**Which pressure gives Cu6RhIr (P-6m2) the lattice parameter a we want?**

For Cu6RhIr (P-6m2), which pressure gives a lattice parameter a of 5.132 Å, within 0.004 Å? I find out by running PBEsol calculations in VASP 6.6.1. Keep in mind that the calculations cover just 0, 4, 8 and 12 GPa. Values in between were not computed.

My first run, at 8 GPa, gives 5.105 Å.

With the value too low, I look at what we know: pressure usually shortens the lattice parameters. This points me to 4 GPa, and that run gives 5.133 Å.

That is within the tolerance, which ends the search.